Finding the pressure at which H4SeCN2 (Pmc2_1) reaches a target minimum direct gap

Calculations with TASK in VASP were used to determine the pressure at which H4SeCN2 (Pmc2_1) attains a minimum direct gap of 3.67 eV, within 0.02 eV. For the geometries, we relied on an earlier relaxation with HSE06+D3. Only the settings 0, 1, 2 and 3 GPa are accessible in the present set of runs.

At 0 GPa, the initial calculation yields 4.00 eV. 2 GPa was tried next, because the first run, made at the end of the range of settings, gave a value that was too high and left candidates on one side only. It gave 3.76 eV.

From a straight line through the two most recent points, the target lies at roughly 2.7 GPa. At 3 GPa, the closest setting available, we obtain 3.67 eV. No further settings were tried, as this value falls within the tolerance. The search thus required three runs.